Which of the crystals of space group P3m1 reaches the wanted estimated Vickers hardness

This section follows a search through 13 crystals of space group P3m1 for an estimated Vickers hardness of 5.0 GPa, with a tolerance of 0.2 GPa, where each candidate was calculated in turn with PET-OMat-S in UPET 0.3.1. The following table gathers the bulk modulus of the candidates, taken from earlier calculations.

```
candidate   bulk modulus (GPa)
In6PN5                  102.48
Al4In2AsP5               70.80
AlGaIn6N8               132.02
In3As2P                  51.25
B3SbAsP                 121.61
Ga3As2P                  63.77
Ga3SbAs2                 52.38
Si5Ge7                   69.23
Si2Ge3Sn3                48.92
Al6As5P                  69.58
Al3As2P                  71.92
AlInAs2                  55.20
Al3SbAs2                 58.95
```

The choice of candidates was guided by a trend seen earlier for crystals of space group P3m1: where the bulk modulus is higher, the estimated Vickers hardness is mostly higher as well. Al4In2AsP5 is taken first, and its estimated Vickers hardness comes to 5.9 GPa. The value is too high, which points to a crystal with a lower bulk modulus, and Ga3As2P, whose bulk modulus is 63.77 GPa, yields 6.2 GPa. The result for Ga3As2P moved away from the target, against the rule of thumb, so the bulk modulus is evidently not all that counts. The search goes on. Since the result lies above the target, the next candidate has a lower bulk modulus. It is Ga3SbAs2, at 52.38 GPa, and it gives 5.0 GPa. After three runs, Ga3SbAs2 is found to meet the target of 5.0 GPa, with 5.0 GPa.